Screening crystals of space group P4/nmm for a target Young's modulus

The question was which of 10 crystals of space group P4/nmm had a Young's modulus of 83.96 GPa, within 7.00 GPa. The Young's modulus was calculated for one candidate at a time with PET-OMat-S in UPET. The table below lists the mean nearest-neighbour distance of the candidates, as obtained in earlier calculations.

```
candidate  mean nearest-neighbour distance (Å)
TiVCo4Sn2                                 2.61
ZrAl2Cu                                   2.73
CaMnZn                                    2.77
KMgBi                                     3.26
CoRuAs                                    2.36
KMgSb                                     3.18
HfCoNiSi2                                 2.37
HfWO4                                     2.19
KMgAs                                     2.99
LaZn2AlAs                                 2.70
```

Earlier results for crystals of space group P4/nmm showed that those with a larger mean nearest-neighbour distance mostly had a lower Young's modulus, and this guided the choice of candidates.

The search began with HfWO4, which gave 333.40 GPa. The result was too high. A candidate with a larger mean nearest-neighbour distance was therefore chosen, KMgAs at 2.99 Å, and it gave 43.29 GPa. From the last two results, a straight line suggested a mean nearest-neighbour distance of about 2.88 Å. Among those left, CaMnZn was nearest at 2.77 Å, and its result was 47.24 GPa. As the result lay below the target, TiVCo4Sn2 was taken next for its smaller mean nearest-neighbour distance of 2.61 Å, and it gave 208.49 GPa. A straight line through the last two results placed the target at a mean nearest-neighbour distance of about 2.73 Å. Of the remaining candidates, ZrAl2Cu came nearest, with 2.73 Å, and gave 131.25 GPa. The search ended without a match. Based on the results and the rule that guided the search, the wanted crystal should have had a mean nearest-neighbour distance between 2.73 Å and 2.77 Å, but none of the untried candidates fell in that range. The closest result was that of CaMnZn, at 47.24 GPa.